## Searching crystals that contain indium for a wanted band gap

Our aim was to find a candidate among 10 crystals that contain indium with a band gap within 0.040 eV of 0.631 eV. The calculations were done one crystal at a time in SIESTA 5.4.2 with LDA. For the crystal structures we relied on a previous relaxation done with r2SCAN.

Here is the mean atomic mass of each candidate, which is known before the search starts.

| candidate | structure | mean atomic mass (u) |
|---|---|---|
| YScIn2N4 | R-3m | 52 |
| ScGa2In3N6 | C2 | 51 |
| Ga2In5P7 | R3m | 66 |
| InPd2Ge | Pmn2_1 | 100 |
| Mg2InCuSe4 | P1 | 68 |
| In2O3 | P-3m1 | 56 |
| Hf5InN6 | C2/m | 91 |
| In2PN | Pmn2_1 | 69 |
| AlGaInN3 | P6_3mc | 42 |
| InCuAg2Au | R3m | 118 |

To pick candidates, we used a trend from earlier results for crystals that contain indium. There, a higher mean atomic mass mostly comes with a smaller band gap.

The first candidate is Mg2InCuSe4, and its band gap comes out as 0.000 eV. The value is below the target, so we picked AlGaInN3, which has a lower mean atomic mass (42 u). Its result is 1.066 eV. A linear estimate based on the last two results gives a mean atomic mass of about 53 u. Of the remaining crystals, YScIn2N4 is closest at 52 u, and its result is 1.826 eV. The result for YScIn2N4 is further from the target than before, which the rule of thumb did not predict. The mean atomic mass is only part of the story, and the search goes on. With the last value too high, Ga2In5P7 is taken next, as its mean atomic mass (66 u) is higher. The calculation yields 0.510 eV. That falls short of the target. Moving to a lower mean atomic mass, we tried In2O3 at 56 u, which gives 0.657 eV. That is close enough, so this is the one.